### Screening films that contain tungsten for a target density of states near the Fermi level

The question was which of 12 films that contain tungsten had a density of states near the Fermi level of 1.07 states/eV per atom, within 0.02 states/eV per atom. I calculated the density of states near the Fermi level for one candidate at a time with PBEsol in the unnamed plane-wave code. The mean nearest-neighbour distance of each candidate was already known from earlier calculations:

| candidate | crystal structure | film | mean nearest-neighbour distance (Å) |
|---|---|---|---|
| TiW(100) | Cmmm | 7.8 Å | 2.623 |
| TiWSi2Ge2(110) | F222 | 4.1 Å | 2.469 |
| TaWC(11-20) | P3m1 | 9.2 Å | 2.101 |
| WMo(100) | C2/m | 4.4 Å | 2.565 |
| CuWO4(010) | P2/c | 5.5 Å | 1.858 |
| Ta2NbW5(100) | I4/mmm | 6.8 Å | 2.713 |
| YWO4(010) | Cmmm | 13.8 Å | 1.996 |
| Ta5Re2W5Mo3(100) | – | 8 Å, Re at the surface | 2.600 |
| VCo2WSi2(010) | Pmc2_1 | 20.4 Å | 2.318 |
| WMo2(010) | C2/m | 6.6 Å | 2.652 |
| TiW2CN2(11-20) | P-6m2 | 4.3 Å | 2.034 |
| NbWO4(100) | Cmmm | 10.5 Å | 1.955 |

In earlier results for films that contain tungsten, the density of states near the Fermi level was mostly higher when the mean nearest-neighbour distance was larger, which I used to pick the next candidate.

I started with VCo2WSi2(010), which gave 0.87 states/eV per atom. Too low, so I moved to a larger mean nearest-neighbour distance and tried WMo(100), whose mean nearest-neighbour distance is 2.565 Å. The result was 1.06 states/eV per atom. That was within the tolerance of the target, so this crystal was the one I was looking for.